For GaP (zinc blende), we search for the biaxial strain in the (001) plane at which the in-plane stress equals 1.679 GPa within 0.300 GPa. All runs use PBEsol in ABINIT. Only -2.4, -1.2, +1.2 and +2.4 % are available as settings for the runs.

The search begins at -1.2 %, which gives -1.762 GPa. We know that more stretching needs more tensile stress. With the current value too low, this points to +2.4 %, which yields 3.118 GPa. The linear estimate from the last two runs points to about +1.3 %. We run at +1.2 %, the closest available setting, and obtain 1.624 GPa. This matches the target 1.679 GPa within the tolerance, so no further run is needed. The search uses three runs.